Using r2SCAN+rVV10 in the unnamed plane-wave code, we calculate the density of states near the Fermi level of 9 crystals that contain manganese one by one until we find a value within 0.02 states/eV per atom of 0.59 states/eV per atom. Structural relaxation was done separately, with PBEsol, ahead of the calculations reported here. Each candidate's mean atomic mass is known beforehand and appears in the table below.

| candidate | structure | mean atomic mass (u) |
|---|---|---|
| MnCo2Si | Heusler | 50.2 |
| LaMnSi2 | Cmcm | 62.5 |
| MnFe4Ni5 | P2/m | 57.2 |
| MgMnGe | P4/nmm | 50.6 |
| LaMnAs | P4/nmm | 89.6 |
| MnFe4Co5 | P2/m | 57.3 |
| MnFe4Pt5 | P2/m | 125.4 |
| MnPt3 | Cu3Au type | 160.0 |
| MnFe4Pd5 | P2/m | 81.0 |

Earlier results for crystals that contain manganese show that those with a higher mean atomic mass mostly have a higher density of states near the Fermi level. We use this to guide the choice of the next candidate.

Starting with MnFe4Ni5, we obtain 0.56 states/eV per atom. Since the value is too low, the next choice is LaMnSi2, whose mean atomic mass of 62.5 u is higher. It yields 0.29 states/eV per atom. With LaMnSi2, the value moved further from the target, which the rule of thumb did not predict. Mean atomic mass alone is not enough, so we keep searching. Since the value is too low, the next choice is MnFe4Pt5, whose mean atomic mass of 125.4 u is higher. It yields 0.58 states/eV per atom. That result is within the tolerance, so this crystal is the one sought.